At which pressure does the density of GePb4C3 (P-4m2) come to 9.2 g/cm³, within 0.1 g/cm³? I tried to answer this with r2SCAN calculations in the unnamed code. I could only run the calculations at 0, 2, 4 and 6 GPa, so the answer has to come from those settings.

At 0 GPa, the result is 8.9 g/cm³.

So far the value was too low. It is well established that pressure raises the density, so the next setting to try was 4 GPa, and it gave 9.4 g/cm³.

Fitting a straight line to the last two runs points to about 2.4 GPa. The nearest setting, 2 GPa, gives 9.2 g/cm³.

Since this is within the tolerance, there was no need for another run.